# Search over share of Sn replaced by Bi for a set distance to the site's neighbours of SnSe (rock salt)

Goal for SnSe (rock salt): find the share of Sn replaced by Bi that gives a distance to the site's neighbours of 3.0322 Å, to within 0.0003 Å. Runs are done in CP2K at the PBEsol level. Runs can be done only at 0, 6.25, 12.5 and 25 %.

At 6.25 % the result is 3.0216 Å.

Since the value is too low and the trend is unknown, a test run follows at 12.5 %: 3.0322 Å.

Close enough to 3.0322 Å. Stopped after two runs.